### Finding the volume per atom that gives Ga (diamond) the wanted pressure

Using the unnamed code with RPBE, I searched for the volume per atom at which the pressure of Ga (diamond) comes to 3.2 GPa, within 0.3 GPa. The settings we could run are 24.49, 25.555, 26.62, 27.685 and 29.814 Å³. Nothing in between was computed.

Starting at 29.814 Å³ gives -2.6 GPa. The value so far is too low. Since a smaller volume means a higher pressure, the next run goes to 26.62 Å³, which gives 0.0 GPa.

Good direction, too small a step. At 24.49 Å³ the result is 3.1 GPa. That is within the tolerance, so the search stops here.

A summary of each run follows, listed in the order it was done.

```
volume per atom (Å³),pressure (GPa)
29.814,-2.6
26.62,0.0
24.49,3.1
```